Which strain along [010] under uniaxial stress gives ZrHfO4 (Pc) a transverse strain of 0.556 % within 0.060 %? Runs with AM05 in VASP 6.6.1 answer this. Runs are possible only at -2, -1, +1 and +2 %.

At −1 %: 0.288 %. Current value: too low. Because a crystal that is stretched in one direction usually shrinks across it, the search moves to −2 % and obtains 0.568 %.

The search is complete after two runs, as this result lies within tolerance. Interpolation between runs puts exactly 0.556 % at about −1.96 %.